# Reaching a set volume per atom in ZrHfS4 (C2/m) by adjusting the biaxial strain in the (100) plane

Which biaxial strain in the (100) plane brings the volume per atom of ZrHfS4 (C2/m) to 21.29 Å³, give or take 0.03 Å³? The answer comes from PET-OMat-S+D3(BJ) calculations in UPET. The data set covers -1, -0.5, 0, +0.5 and +1 % and no intermediate settings.

The search opens with a run at 0 %, which gives 21.66 Å³. So far the result is too high, and stretching a crystal usually gives it more volume. This points to -0.5 % as the next setting. It gives 21.48 Å³.

A linear estimate from the previous two runs gives about -1.03 %. Next comes -1 %, the nearest available setting, with 21.30 Å³. With the target of 21.29 Å³ met within the tolerance, the search ends.

In the order in which they were made, the runs described above are as follows.

```
strain (%)  volume per atom (Å³)
0                          21.66
-0.5                       21.48
-1                         21.30
```